ScNbC2 (R-3m): biaxial strain in the (0001) plane needed for a given volume per atom

At which biaxial strain in the (0001) plane does ScNbC2 (R-3m) have a volume per atom of 11.916 Å³? Tolerance 0.020 Å³. Runs use PBE in the unnamed plane-wave code. We can compute at -0.5, 0, +0.5 and +1 % and at no other settings.

First calculation at 0 % gives 11.780 Å³. The result is too low. From physics, stretching a crystal usually gives it more volume. So the search goes to +1 %. It gives 11.947 Å³. Results at 0 % and +1 % bracket the target. Tried +0.5 %. Got 11.864 Å³. No setting meets the target. The target of 11.916 Å³ lies between the results for +0.5 % and +1 %. Neither result is within the tolerance. The closest is +1 %, with 11.947 Å³. A straight line between the two results reaches 11.916 Å³ at about +0.81 %.